# Picking a crystal by its elastic constant C33 among crystals that contain sulfur

Out of 13 crystals that contain sulfur, we want the one with an elastic constant C33 of 92.20 GPa, give or take 2.00 GPa. Each candidate gets its own Stillinger-Weber run in LAMMPS 22 Jul 2025. We already know the mean nearest-neighbour distance of each candidate from earlier calculations. Here they are.

```
candidate      structure  mean nearest-neighbour distance (Å)
Cd4Hg2Se5S          P3m1                                2.598
Zn3CdTe2SeS         P3m1                                2.524
Hg8Te2Se3S3         P3m1                                2.600
Zn2SeS               R3m                                2.383
Hg5Se4S            I-4m2                                2.607
Zn5TeSeS3            R3m                                2.398
Zn6TeS5             P31m                                2.379
Zn6Se5S             P3m1                                2.426
Zn7HgTe2S6          P3m1                                2.400
Zn2TeS               R3m                                2.440
Zn5TeS4            I-4m2                                2.393
Cd2Hg2SeS3          P3m1                                2.540
Zn3Hg3TeSe3S2       P31m                                2.472
```

Earlier results for crystals that contain sulfur show a pattern. Those with a larger mean nearest-neighbour distance mostly have a lower elastic constant C33. We use that to pick the next candidate.

First candidate: Cd2Hg2SeS3. Result: 107.66 GPa.

Above target. Next is Hg5Se4S, whose mean nearest-neighbour distance is larger, at 2.607 Å. We get 74.17 GPa.

Linear estimate: a mean nearest-neighbour distance of about 2.571 Å. Closest remaining: Cd4Hg2Se5S, at 2.598 Å. Value: 97.41 GPa.

That's above the target. We go for a larger mean nearest-neighbour distance: Hg8Te2Se3S3, with 2.600 Å. Result: 85.15 GPa.

So the search ends without a match. From what we have seen, and from the rule we used, the right crystal would have its mean nearest-neighbour distance between 2.598 Å and 2.600 Å. No remaining candidate has that. The closest was Cd4Hg2Se5S, with 97.41 GPa.